The objective is to find, among 10 crystals of four elements, a crystal whose density is 5.219 g/cm³ within 0.080 g/cm³. Each candidate is calculated separately with vdW-DF-C09 in SIESTA 5.4.2. Each candidate is listed below together with its known mean atomic mass.

```
candidate            mean atomic mass (u)
Sr2MgWO6 (I4/m)                        48
Al3Ga3P2N4 (Cm)                        34
SrZr2SnO6 (P4/mmm)                     48
Cu2GeSnO4 (P4mm)                       48
Sc2GeSb2Te7 (P-3m1)                   108
Al2GaP2N (P3m1)                        33
K2AgWBr6 (Fm-3m)                       85
LaScTi2O6 (Cm)                         38
Ca4ZnCdN4 (Cmmm)                       39
GaInSbAs (R3m)                         95
```

Earlier results for crystals of four elements show that those with a higher mean atomic mass mostly have a higher density. This guides the choice of the next candidate.

1. The search begins with SrZr2SnO6. Its density is calculated as 5.680 g/cm³.
2. The result lies above the target, so LaScTi2O6 is taken next because of its lower mean atomic mass of 38 u. It gives 5.234 g/cm³.

This crystal matches the target of 5.219 g/cm³ within the tolerance. The search ends after two runs.